### Thickness of a film with (11-20) faces as a means of setting the surface energy of HfWN2 (P-6m2)

At what thickness of a film with (11-20) faces does the surface energy of HfWN2 (P-6m2) reach 2.330 J/m², within 0.008 J/m²? We answer this with PBE calculations in VASP. Runs are limited to 4.4, 5.9, 7.4 and 8.8 Å, and no intermediate settings are available.

At 8.8 Å, the starting point, the result is 2.296 J/m². A value that is too low at the outermost setting leaves only one direction for the search. The next run therefore used 5.9 Å, and the value obtained was 2.350 J/m². With the target between the values at 5.9 Å and 8.8 Å, the next setting is 7.4 Å, lying between them. The result is 2.329 J/m². This lies within the tolerance, and the search is complete after three runs in total.